**Al2AsP (Cm): adjusting pressure to obtain a required lattice parameter c**

The aim is to find the pressure at which Al2AsP (Cm) attains a lattice parameter c of 6.7529 Å (tolerance 0.0080 Å). Calculations with GFN1-xTB in tblite 0.8.0 are used to answer this. The admissible settings are limited to 0, 1.5, 3 and 6 GPa.

The search begins at 0 GPa, which gives 6.7994 Å. At this stage the result is too high. It is known that pressure usually shortens the lattice parameters. The search therefore moves to 3 GPa, where the value is 6.7098 Å. A linear estimate from the last two results places the target near 1.6 GPa. At 1.5 GPa, the closest setting available, the value is 6.7520 Å. The value is sufficiently close to the target of 6.7529 Å, and the search is complete after three runs.